This section records a search for the strain along [1-100] under uniaxial stress at which the uniaxial stress of HfVCN (R3m) equals −6.0 GPa to within 0.6 GPa. All runs used PET-MAD-S 1.6 in UPET. The answer has to come from runs at -1.5, -0.75, +0.75 and +1.5 %, as I cannot run at any other setting.

The first run, at −0.75 %, gives −2.9 GPa.

The current value is too high. From physics, more stretching needs more tensile stress. The next setting is therefore −1.5 %, and there the value is −5.8 GPa.

I accepted this value, since it lies within the tolerance, and made no further runs.